Using PBE in the unnamed plane-wave code, the volume per atom of 15 crystals that contain indium is calculated one candidate at a time until one lies within 1.000 Å³ of 17.541 Å³.

Each candidate's mean atomic mass is known beforehand and is given here.

```
candidate         mean atomic mass (u)
In3Se (P4mm)                    105.86
AlInAsP3 (P-6m2)                 51.61
Zn2InO (P-4m2)                   65.39
In2W (I4/mmm)                   137.83
In2Te3 (Imm2)                   122.49
In3O2 (R-3m)                     75.29
InP (P4/mmm)                     72.90
In5Sb3As2 (Pm)                  108.92
In4P (Pm-3m)                     98.05
InTe4 (P6/mmm)                  125.04
In3Cl2 (P-3m1)                   83.07
Ga3InP4 (P4/mmm)                 55.99
In4SbAs3 (P-43m)                100.73
InSb5 (P4/mmm)                  120.60
In4Ru (Im-3m)                   112.07
```

Among crystals that contain indium, a higher mean atomic mass has mostly gone with a larger volume per atom in earlier results, and the search uses this as a guide. The search begins with In3O2. Its volume per atom is 19.057 Å³. Being above the target, this calls for a lower mean atomic mass. InP, at 72.90 u, gives 22.021 Å³. The result for InP moved away from the target, against the rule of thumb, so the mean atomic mass is not all that counts. The search continues. Being above the target, this calls for a lower mean atomic mass. Zn2InO, at 65.39 u, gives 17.667 Å³. The crystal matches the target value 17.541 Å³ within the tolerance, which ends the search.